The task is to find, among 11 crystals of three elements, a crystal whose minimum direct gap is 1.479 eV, allowing a deviation of 0.200 eV. We calculate the candidates one after another with PBEsol in GPAW. These calculations start from crystal structures that had been relaxed with HSE06.

We already know the mean atomic mass of all candidates. It is listed below.

| candidate | structure | mean atomic mass (u) |
|---|---|---|
| SiPbO4 | F-43m | 50 |
| InAsO3 | R3m | 48 |
| GaInS2 | R3m | 62 |
| BaTiS4 | C2/c | 52 |
| SiGeO4 | F-43m | 27 |
| ZrGe2O6 | P-31m | 37 |
| GaAsO3 | R3m | 39 |
| VAuO3 | R-3 | 59 |
| BaMgF4 | Cmc2_1 | 40 |
| Bi2SeO2 | I4/mmm | 106 |
| AuSbTe | C2/c | 149 |

Among crystals of three elements, a higher mean atomic mass has mostly gone together with a smaller minimum direct gap in earlier results. This helps us decide which candidate to try next.

Our starting candidate is AuSbTe, whose minimum direct gap is found to be 0.467 eV.

The result falls short of the target. Following the rule of thumb, we move to a lower mean atomic mass and calculate Bi2SeO2, whose mean atomic mass is 106 u. The result is 1.371 eV.

This is the crystal we were looking for, and the search ends here after two runs.